The task is to find the biaxial strain in the (010) plane at which MgZnO2 (Pm) has a mean nearest-neighbour distance of 1.9763 Å, within 0.0008 Å. Calculations with PET-OMAD-S, run in UPET 0.3.1, provide the answer. The available runs cover -1, 0, +1 and +2 % and nothing in between.

We start at +2 % and obtain 1.9819 Å. The value so far is too high. Since stretching a crystal usually moves its atoms apart, the next setting to try is 0 %, which gives 1.9700 Å. A straight line through the last two runs reaches the target at about +1.1 %. The nearest available setting is +1 %, which gives 1.9758 Å. This result falls inside the tolerance, and the search stops here.

Here are all the runs from this search, in the order they were carried out.

| strain (%) | mean nearest-neighbour distance (Å) |
|---|---|
| 2 | 1.9819 |
| 0 | 1.9700 |
| 1 | 1.9758 |